Which of 15 crystals with the rutile structure has a lattice parameter a of 5.854 Å, within 0.090 Å? To find out, we run PET-OMAD-S calculations in UPET, one candidate per run. What we have to start with is the mean atomic mass of each one:

```
candidate  mean atomic mass (u)
RuSn2                     112.8
MgCl2                      31.7
WS2                        82.7
CdF2                       50.1
RhS2                       55.7
Mo2N                       68.6
NbS2                       52.3
IrO2                       74.7
RuPb2                     171.8
GeTe2                     109.3
PbCl2                      92.7
SnS2                       60.9
Li2O                       10.0
WO2                        71.9
CaCl2                      37.0
```

Earlier results for crystals with the rutile structure show that those with a higher mean atomic mass mostly have a larger lattice parameter a, so we use that to choose. Starting with CaCl2, we get a lattice parameter a of 6.333 Å. The value is too high. A crystal with a lower mean atomic mass is taken next, Li2O (10.0 u), and gives 4.286 Å. Drawing a straight line through these two points, the target falls near a mean atomic mass of 30.7 u. Closest among the remaining crystals is MgCl2 (31.7 u), which gives 5.906 Å. So the search is over, since this crystal is the one being looked for.